Our goal here is a volume per atom of 23.8 Å³ for Si5Ge6Sn (P3m1), within 0.1 Å³. We vary the biaxial strain in the (0001) plane and calculate each setting with r2SCAN in VASP 6.6.1. Here the calculations cover -3, -1.5, 0, +1.5 and +3 % and no other settings.

We start at 0 % and get 22.5 Å³. Right now we are too low. Here the physics helps: stretching a crystal usually gives it more volume. That points us to +1.5 %, which gives 23.1 Å³. If we draw a straight line through the last two points, it reaches the target near +3.2 %. We run the closest available setting, +3 %, and get 23.7 Å³. We are within the tolerance now, so we can stop. In total it takes three runs.